**WS2 (single layer): the biaxial strain in its plane needed for a target band gap**

Calculations with LDA in FLEUR determine at which biaxial strain in its plane the band gap of WS2 (single layer) reaches 1.65 eV, to within 0.02 eV. The geometries used here were relaxed with r2SCAN in an earlier step. The accessible settings are limited to -1, -0.5, 0, +0.5 and +1 %.

A first calculation at 0 % returns 1.78 eV.

One run cannot show the direction for a value above the target. A run at -1 % is added and gives 1.92 eV.

A straight line through the last two runs reaches the target at about +0.93 %. The nearest available setting, +1 %, gives 1.52 eV.

A straight line through the two latest results meets the target near +0.35 %, so the next run uses +0.5 % and gives 1.64 eV.

That result meets the target of 1.65 eV within the tolerance. The search stops after four runs.